Finding the pressure that sets the lattice parameter a of Ba2TiPbO6 (P4/mmm)

At what pressure does the lattice parameter a of Ba2TiPbO6 (P4/mmm) reach 4.148 Å, to within 0.005 Å? We answer this with calculations using PBE in GPAW. Only the settings 0, 2.5, 5 and 10 GPa can be computed. Intermediate values are not available.

The first run, at 2.5 GPa, gives 4.169 Å. Our value is too high at this stage. Since pressure usually shortens the lattice parameters, the next setting to try is 5 GPa, and it gives 4.145 Å. We are within the tolerance, so the search is complete.